# Exercise: searching films that contain silicon for a wanted electron affinity

Exercise: which of 10 films that contain silicon has an electron affinity of 3.4 eV, within 0.1 eV? The electron affinity is calculated with PBEsol in VASP, one candidate at a time. Each candidate's band gap is known from earlier calculations and is shown in the table.

| candidate | crystal structure | film | band gap (eV) |
|---|---|---|---|
| CdAg2SiTe4(100) | I-42m | 12.5 Å | 0.81 |
| Si2Ge2SnC(11-20) | P3m1 | 3.8 Å | 0.56 |
| K2SiF6(110) | Fm-3m | 5.7 Å | 6.93 |
| CaLi4MgSi2(11-20) | R3m | 4.5 Å | 0.15 |
| In2SiSnO7(010) | Cm | 4.4 Å | 1.75 |
| TiSiO4(001) | P2/c | 4.5 Å | 1.47 |
| LiSi2N3(110) | Cmc2_1 | 13.8 Å | 3.72 |
| Si3GeSn2(11-20) | P3m1 | 8.3 Å, H-capped | 1.14 |
| Li2SiO3(110) | Cmc2_1 | 4.7 Å | 3.94 |
| MgSiN2(110) | I-42d | 4.9 Å | 2.01 |

What do earlier results tell us? For films that contain silicon, the electron affinity is mostly smaller when the band gap is larger. We pick candidates with this in mind.

The first candidate is LiSi2N3(110). Its electron affinity comes out as 1.9 eV.

The value is below the target. The next candidate should have a smaller band gap. We take Si3GeSn2(11-20), whose band gap is 1.14 eV. The result is 3.5 eV.

So this is the crystal we wanted. The search took two runs.